I wanted to find out which of 13 crystals that contain silver had a bulk modulus of 94.40 GPa, within 6.00 GPa. The candidates were calculated one at a time with PBEsol in VASP. Earlier calculations had given the formation energy for each candidate, as shown in the following table.

```json
[
  {"candidate": "Al2CuAgSe4 (I-4)", "formation energy (eV/atom)": -0.582},
  {"candidate": "AgTcO4 (I4_1/a)", "formation energy (eV/atom)": -1.165},
  {"candidate": "K2AgBr3 (P-3m1)", "formation energy (eV/atom)": -1.335},
  {"candidate": "Zn2AlAgTe4 (I-42m)", "formation energy (eV/atom)": -0.344},
  {"candidate": "Ag3Bi (Cu3Au type)", "formation energy (eV/atom)": 0.066},
  {"candidate": "AgBr (zinc blende)", "formation energy (eV/atom)": -0.377},
  {"candidate": "AgRh3 (Cu3Au type)", "formation energy (eV/atom)": 0.298},
  {"candidate": "TaNbAg2 (P4/mmm)", "formation energy (eV/atom)": 0.284},
  {"candidate": "In2AgAsSe2 (I-4m2)", "formation energy (eV/atom)": -0.302},
  {"candidate": "LiAg3H4F8 (R-3m)", "formation energy (eV/atom)": -1.536},
  {"candidate": "Cu2AgSb (P-6m2)", "formation energy (eV/atom)": 0.181},
  {"candidate": "MnAg (CsCl type)", "formation energy (eV/atom)": 0.403},
  {"candidate": "KAgBr2 (P4/mmm)", "formation energy (eV/atom)": -1.012}
]
```

Since earlier results for crystals that contain silver mostly paired a higher formation energy with a higher bulk modulus, this was used to decide which candidate to try.

1. I started with AgBr, which gave 36.73 GPa.
2. This was too low, so a crystal with a higher formation energy was chosen next: AgRh3, whose formation energy was 0.298 eV/atom. It gave 236.29 GPa.
3. A linear estimate from the last two results placed the target at a formation energy of about −0.182 eV/atom. The nearest candidate left was In2AgAsSe2 (−0.302 eV/atom), which gave 54.33 GPa.
4. Since the result was below the target, I moved to a higher formation energy and took Cu2AgSb (0.181 eV/atom). This gave 100.18 GPa.

At 100.18 GPa, Cu2AgSb was close enough to 94.40 GPa, and the search was complete after four runs.